**Picking one of the crystals that contain palladium by its maximum zone-centre phonon frequency without LO shift**

Among 14 crystals that contain palladium, we want one whose maximum zone-centre phonon frequency without LO shift is 391.5 cm⁻¹, within 8.0 cm⁻¹. The maximum zone-centre phonon frequency without LO shift comes from PET-OMAD-S calculations in UPET, one crystal at a time.

We already know the mean atomic mass of all candidates. The table gives it.

| candidate | mean atomic mass (u) |
|---|---|
| LiPd (CsCl type) | 56.7 |
| PdPtSbP (P3m1) | 113.6 |
| CuPdSb2 (P-3m1) | 103.4 |
| Hg2Pd (P4/mmm) | 169.2 |
| PdWGe (P-62m) | 121.0 |
| Al2CuPd (P-3m1) | 56.0 |
| YPd2Si2 (I4/mmm) | 71.6 |
| Pd4SiGe (P-6) | 87.7 |
| TiAlPd2 (Heusler) | 71.9 |
| PdSb2 (Pa-3) | 116.6 |
| InPd2Ge (Pmn2_1) | 100.1 |
| BaSrPd4Sb4 (C2/m) | 113.8 |
| PdIrGe2 (Pmc2_1) | 111.0 |
| Hf3Pd5 (P4/mmm) | 133.4 |

We use a trend from earlier results. In crystals that contain palladium, a higher mean atomic mass usually comes with a lower maximum zone-centre phonon frequency without LO shift.

1. First we calculate PdIrGe2. Its maximum zone-centre phonon frequency without LO shift is 252.0 cm⁻¹.
2. The result is too low. Next comes a crystal with a lower mean atomic mass. We take LiPd (56.7 u) and get 388.5 cm⁻¹.

This is the crystal we were looking for.